Using rSCAN in GPAW, we vary the biaxial strain in the (11-20) plane for GaN (wurtzite) until its mean nearest-neighbour distance comes to 1.9733 Å, within 0.0010 Å. Runs are possible only at the following settings: 0, +1.2, +2.4 and +3.6 %.

At 0 %, the first result is 1.9638 Å. The value so far is too low. Since stretching a crystal usually moves its atoms apart, the next run uses +2.4 %, which gives 1.9778 Å. A linear estimate from the last two runs puts the target near +1.6 %. We run at +1.2 %, the closest setting available, and get 1.9707 Å. The search stops without a setting that hits 1.9733 Å within the tolerance. The results for the neighbouring settings +1.2 % and +2.4 % bracket the target, and +1.2 % is the closer of the two, at 1.9707 Å. A linear estimate places the target at roughly +1.6 %.